The question is which of 12 crystals of space group C2/m that contain sulfur reaches a minimum direct gap of 1.502 eV, to within 0.040 eV. Each candidate is calculated in turn using PBE in FLEUR. Below, the table lists the mean atomic mass of each candidate, which is already known.

\begin{tabular}{lr}
\hline
candidate & mean atomic mass (u) \\
\hline
ZnTl2SiS4 & 79 \\
Sc2S3 & 37 \\
ZnTl2SnS4 & 90 \\
ZrZnTl2S4 & 87 \\
Pb2SeS & 131 \\
ScTaPb2S6 & 83 \\
NaLi2Bi3S6 & 71 \\
TaPb2SbS6 & 91 \\
Cd2SeS & 84 \\
TiZnTl2S4 & 81 \\
TaPb2BiS6 & 100 \\
HfZnTl2S4 & 98 \\
\hline
\end{tabular}

For crystals of space group C2/m that contain sulfur, earlier results show that a higher mean atomic mass mostly goes with a smaller minimum direct gap, and the choice of candidates followed this trend.

1. Starting with TaPb2SbS6, the calculated minimum direct gap is 0.441 eV.
2. Too low, so a crystal with a lower mean atomic mass is tried: Sc2S3, at 37 u, which gives 1.544 eV.
3. Because this is too high, we move to a higher mean atomic mass and calculate NaLi2Bi3S6, whose mean atomic mass is 71 u. This gives 1.479 eV.

The search stopped here, since this crystal gives the required value within the tolerance.